This search looks for the strain along [010] under uniaxial stress at which the volume per atom of ZnSnAsP (Pmm2) equals 24.79 Å³ within 0.01 Å³. Each run is a PET-OMat-S calculation in UPET 0.3.1. The available settings are -1, -0.5, 0, +0.5 and +1 %. I cannot run the calculation at any other value.

I start at 0 %, which gives 24.71 Å³. So far the result has been too low. Stretching a crystal usually gives it more volume, which is why I chose +1 % for the next run. The result was 24.85 Å³.

The straight line through the last two results crosses the target at about +0.57 %. At the nearest setting, +0.5 %, I get 24.79 Å³. This result is close enough to the target of 24.79 Å³, and I end the search after three runs.